For HfC (rock salt), which biaxial strain in the (110) plane gives a density of 12.772 g/cm³ within 0.020 g/cm³? Calculations with r2SCAN in the unnamed code decide. Given: calculations can be carried out at -1, -0.5, 0, +0.5 and +1 % and at no intermediate or further setting.

The first run is at 0 % and gives 12.662 g/cm³. The value is too low. Given that stretching a crystal usually lowers its density, the appropriate next setting is -0.5 %. The run with -0.5 % gives 12.761 g/cm³. The result lies within the tolerance around the target 12.772 g/cm³. The search stops after two runs.